# A beginner's guide to choosing among crystals that contain arsenic by density

Here we search 13 crystals that contain arsenic for one with a density of 3.528 g/cm³, with a tolerance of 0.200 g/cm³. Each step is a PBE calculation in VASP 6.6.1 for a single candidate. The table below gives the mean atomic mass of each candidate, which we know beforehand.

| candidate | structure | mean atomic mass (u) |
|---|---|---|
| GaAs | Pa-3 | 72.3 |
| BAs | Pmma | 42.9 |
| Sc6As | P6/mmm | 49.2 |
| AlAs3 | P6_3/mmc | 62.9 |
| AgAs | rock salt | 91.4 |
| As2Se | P6/mmm | 76.3 |
| Nb2As | antifluorite | 86.9 |
| AlGa2As3 | Immm | 65.2 |
| Al3As2 | Pn-3m | 46.2 |
| As4Se | P-43m | 75.7 |
| MoAs3 | Cu3Au type | 80.2 |
| CeAs | rock salt | 107.5 |
| B3As5 | Pm-3m | 50.9 |

When we look at earlier results for crystals that contain arsenic, a higher mean atomic mass tends to go with a higher density. That gives us a sensible way to choose.

Starting with B3As5, we get a density of 5.724 g/cm³. Too high. The next candidate should have a lower mean atomic mass, so we take BAs, at 42.9 u, and get 2.313 g/cm³. From a linear estimate through the last two points, the target lay near a mean atomic mass of 45.7 u. The nearest candidate left was Al3As2, with 46.2 u. Its result was 3.312 g/cm³. We are below the target, so we go to Sc6As, whose mean atomic mass of 49.2 u is higher. This gives 3.600 g/cm³. This is within the tolerance of the target, so this crystal is the one we were looking for.